# GaP (zinc blende): mean nearest-neighbour distance against biaxial strain in the (001) plane

This section determines, by PET-OMAD-S calculations in UPET, the biaxial strain in the (001) plane that brings the mean nearest-neighbour distance of GaP (zinc blende) to 2.367 Å within 0.001 Å. The set of permitted settings is restricted to -0.8, 0, +0.8 and +1.6 %.

At 0 % the calculation yields 2.355 Å. It is known that stretching a crystal usually moves its atoms apart. With the present value too low, the next run uses +0.8 % and gives 2.361 Å. From the last two runs a linear estimate gives about +1.60 %, so the next run is at +1.6 %, the nearest setting to it. It returns 2.368 Å. The result lies within the tolerance, so the search ends here.

Every run from the preceding description appears in the table below, in sequence.

| strain (%) | mean nearest-neighbour distance (Å) |
|---|---|
| 0 | 2.355 |
| 0.8 | 2.361 |
| 1.6 | 2.368 |